At which biaxial strain in the (001) plane does the mean nearest-neighbour distance of Si (diamond) reach 2.3912 Å, within 0.0020 Å? This is answered with RPBE calculations in VASP. The available settings are limited to -1, 0, +1 and +2 %.

At 0 % the result is 2.3804 Å. Stretching a crystal usually moves its atoms apart. With the value too low, the next run uses +2 % and gives 2.4012 Å. The last two runs, joined by a straight line, put the target near +1.0 %. The run at +1 %, the closest setting available, gives 2.3907 Å. The result lies within tolerance. Total: three runs.

Complete run log, in sequence:

| strain (%) | mean nearest-neighbour distance (Å) |
|---|---|
| 0 | 2.3804 |
| 2 | 2.4012 |
| 1 | 2.3907 |